Which of 13 crystals that contain antimony has a mean nearest-neighbour distance of 2.369 Å, within 0.020 Å? We calculate the mean nearest-neighbour distance with PET-MAD-S 1.6+D3(BJ) in UPET 0.3.1, one candidate at a time.

Before starting, it helps to list what we already know: the mean atomic mass of every candidate.

```
candidate          mean atomic mass (u)
Al5SbAs3P (R3m)                      51
Al3SbAsP (Cm)                        51
Li3Zn2SbO6 (C2/m)                    31
Sc2In2Sb3F3 (C2)                     74
Sb2TeSI2 (Pmn2_1)                   109
Al2B3Sb5 (I-4m2)                     70
Al4SbAs2P (Pm)                       51
In3SbAsP (P3m1)                      95
ScBi2SbTe6 (Cm)                     135
Sb2SeSI2 (P2_1/m)                   101
Sb4Se3S3 (Pmn2_1)                    82
Ga6SbAsP4 (Pm)                       62
Sb8Se5S7 (Pm)                        80
```

Among crystals that contain antimony, earlier results show that the mean nearest-neighbour distance is mostly larger when the mean atomic mass is higher. This guides our choice of candidate. Our first calculation is for In3SbAsP, with a result of 2.615 Å. Too high. The next candidate should have a lower mean atomic mass, so we take Ga6SbAsP4, at 62 u, and get 2.375 Å. We are now close enough to the target of 2.369 Å, and this crystal is the one we wanted.